We seek the strain along [100] under uniaxial stress at which HfTiSi4 (Amm2) has a volume per atom of 15.505 Å³, within 0.007 Å³. The answer comes from PBE calculations in GPAW 26.7.0. Only the settings -0.75, 0, +0.75 and +1.5 % are available for runs.

First, a run at 0 %. It gives 15.461 Å³. The value so far is too low. It is known that stretching a crystal usually gives it more volume. The next run therefore used +1.5 % and gave 15.560 Å³.

The last two runs suggest, on a straight line, about +0.67 %. So the next run is at +0.75 %, the nearest setting. It gives 15.510 Å³. This is close enough to the target of 15.505 Å³. The search stops here.

The table shows the full set of runs in their original order.

```
strain (%)  volume per atom (Å³)
0                         15.461
1.5                       15.560
0.75                      15.510
```